Among 16 crystals of space group Imm2 that contain selenium, I look for a density of 4.69 g/cm³ within 0.10 g/cm³. Each candidate is calculated in turn with MACE-MPA-0 in MACE. Below, the candidates are listed with their mean atomic mass, which is already known.

\begin{tabular}{lr}
\hline
candidate & mean atomic mass (u) \\
\hline
CdPb2TeSe2 & 135.4 \\
Ga2Se3 & 75.3 \\
Pb5Se2S3 & 129.0 \\
Mg3Te2Se & 67.8 \\
MgZn2Se3 & 65.3 \\
Hf2SeS3 & 88.7 \\
Sn2Pb3Te3Se2 & 140.0 \\
Hg3Te2Se & 156.0 \\
Zn3Te2Se & 88.4 \\
Sc2GeTe2Se2 & 82.2 \\
CdHg2Se2S & 117.3 \\
SbAsTe2Se & 106.2 \\
Zn5TeSe2S2 & 67.7 \\
Na2Bi2Te3Se & 115.7 \\
Cd3Te2Se & 111.9 \\
Cd5SeS4 & 76.9 \\
\hline
\end{tabular}

Earlier results for crystals of space group Imm2 that contain selenium show that those with a higher mean atomic mass mostly have a higher density. I use this trend to guide the choice of the next candidate. I begin with Sn2Pb3Te3Se2 and find a density of 7.17 g/cm³. With the result above the target, I move to Sc2GeTe2Se2, whose mean atomic mass of 82.2 u is lower. The calculation gives 5.09 g/cm³. Drawing a straight line through the two most recent results, I place the target at a mean atomic mass of about 71.1 u. Among those left, Mg3Te2Se (67.8 u) lies nearest and gives 3.57 g/cm³. Following a straight line through the last two results, the target should lie near a mean atomic mass of 78.4 u. The closest remaining candidate, Cd5SeS4 at 76.9 u, gives 4.73 g/cm³. I therefore take this crystal as the one I was looking for, since its result meets the target within the tolerance. In total I made four runs.